# Finding the share of N replaced by O that gives ZrHfN2 (C2/m) a chosen lattice parameter c

At which share of N replaced by O does the lattice parameter c of ZrHfN2 (C2/m) reach 5.610 Å, within 0.002 Å? Calculations with PET-OMat-S in UPET answer this. A run can be set up at 0, 6.25, 12.5 and 25 %, but not at any other setting.

A first run at 6.25 % gives 5.615 Å. The value is too high. With only one run the direction is unknown, so the next run is at 12.5 %. It gives 5.623 Å. A straight line through the last two points crosses the target at about 2.3 %. Of the available settings, 0 % is nearest. It gives 5.610 Å. That meets the target within the tolerance, so the search finishes with three runs.